For TiSi2 (Fddd), the pressure is sought at which the bulk modulus comes to 185 GPa, within 2 GPa. Each run is a calculation with PBEsol in VASP. The set of settings at which calculations were possible is limited to 0, 4, 8 and 12 GPa.

A first run is made at 0 GPa, giving 153 GPa. A value that is too low at an extreme setting leaves only one direction open. Accordingly, 4 GPa was examined next, and it gave 170 GPa.

A straight line through the preceding two runs meets the target at approximately 7.5 GPa. Since 8 GPa is the nearest setting available, the calculation is made there, giving 186 GPa. This meets the target: at 8 GPa, the value is 186 GPa.